**Finding a chosen refractive index among crystals of two elements**

Here the question is which of 11 crystals of two elements gives a refractive index of 1.679. A deviation of 0.060 is allowed. The refractive index is calculated candidate by candidate, using r2SCAN+D3(BJ)-ATM in the unnamed code.

Earlier calculations give the minimum direct gap of each candidate. The table lists them.

```
candidate     structure  minimum direct gap (eV)
CdCl2              R-3m                     4.37
AlS              P6_3mc                     2.78
BAs         zinc blende                     3.45
CaSe          rock salt                     3.44
KF            rock salt                     6.99
Rb2Se      antifluorite                     2.57
Ga2S3                Cc                     2.37
CdS            wurtzite                     1.66
Nb2O5              C2/m                     3.36
HfS2             P2_1/c                     1.58
ThO2           fluorite                     5.00
```

Among crystals of two elements, a larger minimum direct gap mostly goes with a lower refractive index. Earlier results show this. We use it to pick the next candidate. First comes Nb2O5. Its result is 2.176. The value is too high. The next crystal, ThO2, has a larger minimum direct gap: 5.00 eV. It gives 2.124. The result is above the target. A crystal with a larger minimum direct gap is needed. KF has a minimum direct gap of 6.99 eV, and it gives 1.395. In all, three runs were made. None of them gave the wanted crystal. By the rule that guided the search, its minimum direct gap should be between 5.00 eV and 6.99 eV. No untried candidate has a minimum direct gap in that range. The closest value, 1.395, was found for KF.